**A crystal with a chosen formation energy among crystals of space group Pmn2_1**

This search covers 11 crystals of space group Pmn2_1. The target formation energy is -2.801 eV/atom, within 0.040 eV/atom. Candidates are calculated one after the other with PBE+U in VASP. Earlier calculations give the volume per atom of each candidate. The table lists them.

| candidate | volume per atom (Å³) |
|---|---|
| Na3Li2CrO4 | 12.2 |
| KVCrO5 | 15.4 |
| Li2FeSiO4 | 10.7 |
| CaHoMn2O6 | 11.2 |
| CsTi3VO9 | 13.1 |
| KTaCr3O9 | 12.8 |
| EuBe2Si2O7 | 11.1 |
| Na2MnSnO4 | 15.8 |
| SrCo2Ge2O7 | 14.7 |
| CsTaCr3O9 | 13.2 |
| RbTaCr3O9 | 12.9 |

Earlier data on crystals of space group Pmn2_1: volume per atom and formation energy mostly rise together. So a larger volume per atom points to a higher formation energy. This guides the selection.

Start with RbTaCr3O9. The run gives -2.359 eV/atom. The result is too high. Next is a crystal with a smaller volume per atom: CaHoMn2O6, with 11.2 Å³. It gives -2.799 eV/atom. This crystal meets the target. The search is complete.